Out of 10 films that contain oxygen, which one has an ionisation energy of 6.89 eV, to within 0.10 eV? I calculated the candidates one by one with PBEsol in VASP.

Earlier calculations give the mean nearest-neighbour distance for every candidate, listed below.

```
candidate        crystal structure                     film  mean nearest-neighbour distance (Å)
Sc2Al8O15(0001)                  –  11 Å, Sc at the surface                                 1.85
AlGa3O6(0001)                    –   9 Å, Al at the surface                                 1.88
SiO2(100)                 I4_1/amd                    7.0 Å                                 1.70
Bi2TeO2(101)                I4/mmm                    7.6 Å                                 2.36
Li2GeO3(100)                Cmc2_1                   14.4 Å                                 1.80
ZnO(001)                 rock salt                   12.8 Å                                 2.13
Al2Ge2O7(001)                 C2/c                   13.7 Å                                 1.75
MgZnO2(11-20)                 R-3m                    7.5 Å                                 2.04
TiZnO3(0001)                   R-3                    4.6 Å                                 1.88
LiTaO3(11-20)                  R3c                   10.3 Å                                 1.90
```

In films that contain oxygen, the mean nearest-neighbour distance and ionisation energy have tended to move in opposite directions in earlier results: a larger mean nearest-neighbour distance mostly means a lower ionisation energy. That guides the search.

Starting with ZnO(001), the calculated ionisation energy is 5.18 eV. That is too low, so the next candidate should have a smaller mean nearest-neighbour distance: LiTaO3(11-20), with 1.90 Å. It gives 6.84 eV. That is within tolerance, so this crystal is the answer to the search.